Crystals that contain magnesium selected by their density of states near the Fermi level

Using PW91 in GPAW, we calculate the density of states near the Fermi level of 9 crystals that contain magnesium one at a time until one reaches 0.71 states/eV per atom, within 0.02 states/eV per atom.

Earlier calculations provide the mean nearest-neighbour distance for all of the candidates, summarised in the table that follows.

\begin{tabular}{lrr}
\hline
candidate & structure & mean nearest-neighbour distance (Å) \\
\hline
Mg2MnIn & Heusler & 2.9579 \\
Mg2Pb & antifluorite & 2.9848 \\
Mg2Sn & antifluorite & 2.9427 \\
MgAl & R-3m & 2.9873 \\
Mg2Bi & antifluorite & 3.0859 \\
LiMg & P4/mmm & 2.9800 \\
MgAg & CsCl type & 2.8848 \\
MgAu & CsCl type & 2.8636 \\
MgCd & WC type & 3.0335 \\
\hline
\end{tabular}

Earlier results for crystals that contain magnesium show that those with a larger mean nearest-neighbour distance mostly have a higher density of states near the Fermi level. This trend guides the choice among the candidates. We begin with MgCd, for which the calculation gives 0.32 states/eV per atom. This is too low, so a crystal with a larger mean nearest-neighbour distance is chosen next: Mg2Bi, with a mean nearest-neighbour distance of 3.0859 Å. It gives 0.71 states/eV per atom. That crystal meets the target within the tolerance, so the search concludes here, having taken two runs.